**Selecting from crystals that contain zirconium by band gap**

Among 10 crystals that contain zirconium, the search looks for a band gap of 3.96 eV, within 0.20 eV. Each candidate is calculated in turn with vdW-DF-cx in SIESTA 5.4.2. Before these calculations, each structure was relaxed with PBEsol.

The table gives the known mean atomic mass for every candidate.

| candidate | mean atomic mass (u) |
|---|---|
| ZrO2 (P4_2/nmc) | 41.1 |
| Zr2SiGeO8 (I-4) | 34.3 |
| ZrNbMoC2 (R3m) | 60.8 |
| Zr2HfTiO8 (C222) | 44.7 |
| Zr2HfN3 (Immm) | 67.2 |
| ZrWO5 (I4mm) | 50.7 |
| ZrTi2PdSi4 (Pm) | 50.7 |
| ZrHf (WC type) | 134.9 |
| ZrHfO4 (I4_1/a) | 55.6 |
| Sr2ZrNbO6 (P4/mmm) | 45.5 |

Guide for crystals that contain zirconium, from earlier results: a higher mean atomic mass mostly comes with a smaller band gap.

The first candidate is ZrHf. Its band gap comes out at 0.00 eV. Too low. Next comes Zr2HfN3, with a lower mean atomic mass of 67.2 u, giving 0.00 eV. Below the target. A lower mean atomic mass is tried with Zr2SiGeO8 (34.3 u), which gives 4.02 eV. That matches the target of 3.96 eV, so this is the crystal sought. The search ends after three runs.